Sn3Sb2 (Pn-3m): adjusting the biaxial strain in the (001) plane to reach a set volume per atom

Using UPET 0.3.1 and PET-OMat-S, we search for the biaxial strain in the (001) plane at which Sn3Sb2 (Pn-3m) reaches a volume per atom of 36.136 Å³ within 0.030 Å³. Calculations are available only at the following settings: -1, 0, +1 and +2 %.

A first calculation at 0 % returns 36.270 Å³. Recall that stretching a crystal usually gives it more volume. The value so far being too high, the next run takes −1 %, and the result is 36.156 Å³. We have reached the target of 36.136 Å³ within the tolerance, so we stop.